Selection of crystals that contain ruthenium by Grüneisen parameter

Which of 13 crystals that contain ruthenium has a Grüneisen parameter of 2.28, within 0.04? The Grüneisen parameter is calculated for one candidate at a time with PBEsol in Quantum ESPRESSO.

For each candidate, the formation energy from earlier calculations is as follows.

| candidate | structure | formation energy (eV/atom) |
|---|---|---|
| TiRu4Si3 | Im-3m | −0.8100 |
| TiNbRu2 | Heusler | −0.4606 |
| HfRu | CsCl type | −0.7737 |
| Ru2P | antifluorite | −0.3371 |
| CuRu | P4/mmm | 0.3938 |
| ScZr3Ru4 | Im-3m | −0.6513 |
| RuSiO4 | I4_1md | −1.8881 |
| YRu2Si2 | I4/mmm | −0.9328 |
| Al2NiRu | Heusler | −0.6664 |
| CoRuSi2 | P4/mmm | −0.5827 |
| RuSi | P2_13 | −0.7036 |
| TaRuWMo | F-43m | −0.0928 |
| Sc3ZrRu4 | Im-3m | −0.5646 |

Candidates are selected according to a trend among crystals that contain ruthenium: earlier results show that a higher formation energy mostly goes with a larger Grüneisen parameter.

For CoRuSi2, the first candidate, the Grüneisen parameter comes out as 2.49. Too high, so the search turns to a lower formation energy, choosing TiRu4Si3 (−0.8100 eV/atom), which gives 2.28. The search ends here, as this crystal fulfils the requirement.